**Determination of the biaxial strain in the (100) plane at which Na6WSiO8 (P2) attains a given strain normal to the plane**

For Na6WSiO8 (P2), the strain normal to the plane depends on the biaxial strain in the (100) plane. The aim is to find the setting that gives 0.265 % within a tolerance of 0.050 %, and PBEsol calculations in the unnamed plane-wave code are used for this. Only a limited set of settings is available for the calculations, namely -1, -0.5, +0.5 and +1 %.

A starting value of 0.520 % is obtained at -1 %. It is known that a crystal that is stretched in a plane usually gets thinner across it. With the current value too high, the setting is therefore moved to -0.5 %, and 0.258 % is obtained. Since this lies within the tolerance, no further run is needed.